**Screening of point defects in crystals that contain cadmium for a chosen value of the change in volume per atom**

Which of 15 point defects in crystals that contain cadmium reaches a change in volume per atom of 1.0 % within 0.1 %? I address this with r2SCAN calculations in the unnamed plane-wave code, one candidate after another. The distance to the site's neighbours of each candidate is known from earlier calculations and is listed in the table below.

| candidate | crystal structure | defect | mean distance to neighbours (Å) |
|---|---|---|---|
| Al4CdP4Se | R3m | As-doped, cell of 40 atoms | 2.546 |
| CdHClO | P6_3mc | N-doped, cell of 32 atoms | 1.023 |
| BeCd5Se3S3 | P3m1 | P-doped, cell of 48 atoms | 2.497 |
| Zn3Cd2Se4S | R3m | Mg-doped, cell of 40 atoms | 2.483 |
| Sc6InCd | P-6m2 | Ta-doped, cell of 24 atoms | 3.119 |
| CdGeP2 | I-42d | Te-doped, cell of 40 atoms | 2.780 |
| BeCdSn2P4 | I-4 | Sb-doped, cell of 32 atoms | 2.561 |
| CdCu2SnSe4 | I-42m | As-doped, cell of 32 atoms | 2.467 |
| Cd6Se5S | R3 | Cu-doped, cell of 24 atoms | 2.408 |
| Mg2Cd2Te3Se | C2 | Bi-doped, cell of 32 atoms | 3.103 |
| Zn2CdSb2P4 | P-42m | Cu-doped, cell of 36 atoms | 2.548 |
| Zn2Cd3S5 | Cm | In-doped, cell of 30 atoms | 2.572 |
| CdHgTeS | P-4m2 | Cl-doped, cell of 32 atoms | 2.976 |
| ZnCdSeS | Pmm2 | As-doped, cell of 32 atoms | 2.491 |
| Cd3SeS2 | P3m1 | As-doped, cell of 24 atoms | 2.611 |

Earlier results for point defects in crystals that contain cadmium show that those with a larger distance to the site's neighbours mostly have a larger change in volume per atom. I use this trend to guide the choice of the next candidate. I start with P-doped BeCd5Se3S3, whose change in volume per atom comes out as 0.0 %. The value lies below the target, so I select Te-doped CdGeP2, with a larger distance to the site's neighbours of 2.780 Å. I find 1.2 %. A linear estimate from the last two points gives a distance to the site's neighbours of about 2.733 Å. I therefore calculate As-doped Cd3SeS2, with 2.611 Å the closest remaining, and get 1.0 %. This crystal matches the target of 1.0 % within the tolerance, so it is the one I was looking for. The search took three runs.